Among 12 crystals that contain palladium, one with a density of 9.3 g/cm³ within 0.2 g/cm³ is sought. PBE calculations in VASP 6.6.1 treat one candidate at a time.

The mean atomic mass is already known for each candidate:

\begin{tabular}{lrr}
\hline
candidate & structure & mean atomic mass (u) \\
\hline
Au6PdPt & P4/mmm & 185.41 \\
MnFe2Ni3Pd2 & Pmm2 & 69.44 \\
Pd2Si & P6\_3/mmc & 80.31 \\
Na4PdPtAs4 & C2/m & 69.31 \\
PdIrSi2 & Pmc2\_1 & 88.70 \\
HgPd & P2\_13 & 153.50 \\
Co3Cu2Pd & P3m1 & 68.39 \\
PdPtSi & P3m1 & 109.86 \\
CuPdSn2 & P-3m1 & 101.85 \\
Au3PdSn2 & C2/m & 155.79 \\
GaPd3BiS2 & R-3m & 94.58 \\
PdPtRu2Si4 & Pm & 77.00 \\
\hline
\end{tabular}

Earlier results for crystals that contain palladium show that those with a higher mean atomic mass mostly have a higher density. This trend guides the choice of candidates, and it applies only to crystals that contain palladium. PdIrSi2 comes first and gives 10.0 g/cm³. The next candidate, Pd2Si, has a lower mean atomic mass of 80.31 u and gives 9.2 g/cm³. This crystal is the one sought, and the search ends after two runs.